Which pressure gives ScAuSn2O6 (Pmm2) the wanted density

To find the pressure at which the density of ScAuSn2O6 (Pmm2) is 7.86 g/cm³, within 0.04 g/cm³, I ran a series of calculations with PBEsol in VASP. The settings open to us are 0, 2.5, 5, 7.5 and 10 GPa, and no other values can be run.

At 2.5 GPa, the first calculation came out at 7.27 g/cm³. Since the value was too low and pressure raises the density, the sensible next step was 7.5 GPa. It gave 7.72 g/cm³. A linear estimate from the last two runs gives roughly 9.1 GPa, and since 10 GPa is the nearest available setting, I ran that and obtained 7.87 g/cm³. Since this lies within the tolerance, the search was complete after three runs.

Here are all the runs I just described, in the order I made them:

\begin{tabular}{lr}
\hline
pressure (GPa) & density (g/cm³) \\
\hline
2.5 & 7.27 \\
7.5 & 7.72 \\
10 & 7.87 \\
\hline
\end{tabular}